Which biaxial strain in the (0001) plane gives Pt4Bi7Sb (R3) a density of 13.29 g/cm³? A deviation of up to 0.02 g/cm³ is accepted. The density is calculated with PBEsol in VASP 6.6.1. Only -1.6, -0.8, 0, +0.8 and +1.6 % are open to calculation.

At 0 %, the result is 13.11 g/cm³. Current value: too low. Because stretching a crystal usually lowers its density, we move to −0.8 %. Result: 13.20 g/cm³. A linear estimate from the last two points gives about −1.60 %. We run the closest available setting, −1.6 %, and get 13.30 g/cm³. With 13.30 g/cm³, the run at −1.6 % meets the target of 13.29 g/cm³. In total, three runs were needed.

The runs, in the order they were carried out, are collected here.

```
strain (%)  density (g/cm³)
0                     13.11
−0.8                  13.20
−1.6                  13.30
```